The task in this exercise is to find the pressure that brings the lattice parameter a of LiTi3O4 (Cmmm) to 5.929 Å, to within 0.007 Å, using r2SCAN as implemented in the unnamed plane-wave code. Calculations are available only at the following settings: 0, 5, 10, 15 and 20 GPa.

We begin at 15 GPa and obtain 5.864 Å. Recall that pressure usually shortens the lattice parameters. The value so far being too low, the next run takes 10 GPa, and the result is 5.896 Å. Drawing a straight line through the last two points gives an estimate of about 4.8 GPa. We run the nearest setting, 5 GPa, and get 5.933 Å. With this result inside the tolerance, the search ends after three runs.